Matching a wanted volume per atom within a set of crystals of three elements

The target is a volume per atom of 13.9 Å³, within 0.7 Å³. There are 11 crystals of three elements to choose from. Each is calculated in turn with rSCAN in GPAW 26.7.0. The candidates and their known mean atomic masses are listed below.

\begin{tabular}{lr}
\hline
candidate & mean atomic mass (u) \\
\hline
Ga3InSb4 (P-43m) & 101 \\
LiGa2Rh (Heusler) & 62 \\
ScGa3N4 (Pm-3m) & 39 \\
KNbO3 (Amm2) & 36 \\
NbCu3Te4 (P-43m) & 99 \\
LuAuSn (half-Heusler) & 164 \\
Rb3KF4 (Pm-3m) & 46 \\
Si2GeC (P-4m2) & 35 \\
LiAl2Rh (Heusler) & 41 \\
HfRhBi (half-Heusler) & 163 \\
ScAlN2 (P4/mmm) & 25 \\
\hline
\end{tabular}

For crystals of three elements, earlier results link the mean atomic mass and the volume per atom. A higher mean atomic mass mostly means a larger volume per atom. The choice of candidates follows this rule.

1. For NbCu3Te4, the first candidate, the calculated volume per atom is 26.5 Å³.
2. Since the value is too high, we move to a lower mean atomic mass. The candidate is ScAlN2 (25 u), which gives 10.0 Å³.
3. The last two results, on a straight line, put the target near 42 u in mean atomic mass. The nearest remaining candidate, LiAl2Rh (41 u), gives 13.5 Å³.

The result is close enough to the target of 13.9 Å³. This crystal is the answer, found after three runs.